### Search for a target minimum direct gap among films that contain hafnium

This section identifies which of 11 films that contain hafnium has a minimum direct gap of 3.499 eV, within 0.100 eV. The minimum direct gap is calculated for one candidate at a time with PBEsol in VASP 6.6.1. The mean nearest-neighbour distance of every candidate is known from earlier calculations and is given in the following table.

```
candidate       crystal structure                    film  mean nearest-neighbour distance (Å)
SrHf2PbO6(100)              I-42m                  11.4 Å                                 2.11
HfSnS4(100)                  P2_1                  18.6 Å                                 2.46
HfTiSeO3(001)                   –  7 Å, Se at the surface                                 2.03
Li2HfF6(10-10)              P-31m                  12.9 Å                                 1.97
HfSiO4(110)              I4_1/amd                   9.3 Å                                 1.72
HfSO(001)                   P2_13                   8.4 Å                                 2.13
HfGeO4(100)                 I-4m2                   7.7 Å                                 1.87
ZrHfO4(010)                  Pmmn                   7.1 Å                                 2.01
HfTiTeO3(001)                   –  7 Å, Te at the surface                                 2.08
Zr2HfS6(11-20)              P-3m1                   7.0 Å                                 2.45
ZrHfSe4(100)                I-4m2                  10.5 Å                                 2.54
```

In earlier work on films that contain hafnium, crystals with a larger mean nearest-neighbour distance were mostly found to have a smaller minimum direct gap. The search uses this tendency to select candidates.

HfSO(001) is taken first and gives 2.353 eV. Since the result is too low, Li2HfF6(10-10) is chosen next for its smaller mean nearest-neighbour distance (1.97 Å). Its calculation yields 7.603 eV. The last two results, taken on a straight line, point to a mean nearest-neighbour distance of about 2.10 Å. The closest remaining crystal, SrHf2PbO6(100) with 2.11 Å, gives 2.960 eV. A linear estimate from the last two results puts the target near a mean nearest-neighbour distance of 2.09 Å. The nearest remaining candidate is HfTiTeO3(001), at 2.08 Å, which yields 0.794 eV. With HfTiTeO3(001), the result moves away from the target, which shows that the mean nearest-neighbour distance is not all that counts. The search is continued. Since the result is too low, ZrHfO4(010) is chosen next for its smaller mean nearest-neighbour distance (2.01 Å). Its calculation yields 3.542 eV. This crystal thus meets the target of 3.499 eV within the tolerance and ends the search after five runs.